The share of Mo replaced by Nb giving MoO2 (single layer) a mean nearest-neighbour distance of 2.0438 Å (within 0.0020 Å) is sought. Each run uses PBEsol in VASP 6.6.1. Runs are available only at 0, 25, 50, 75 and 100 %.

Initial setting 100 %, result 2.0643 Å.

Result of the first run is above the target. That run already sat at the limit of the range, so the search can only move one way. 75 % gives 2.0425 Å. At 75 %: 2.0425 Å. Meets 2.0438 Å. Search closed after two runs.